Calculations with PBE in Quantum ESPRESSO were used to locate the thickness of a film with (100) faces at which the ionisation energy of TeO3 (Pnma) came to 8.248 eV, within 0.030 eV. Only the settings 5.3, 7.9, 10.6 and 13.2 Å were available for the calculations.

We started at 10.6 Å and obtained 8.883 eV. As the value lay above the target and its dependence on the setting was not yet known, a second point at 7.9 Å was calculated. It gave 8.859 eV.

Continuing in the same direction beyond the last setting, a run at 5.3 Å gave 8.268 eV. This met the target of 8.248 eV within the tolerance, completing the search after three runs.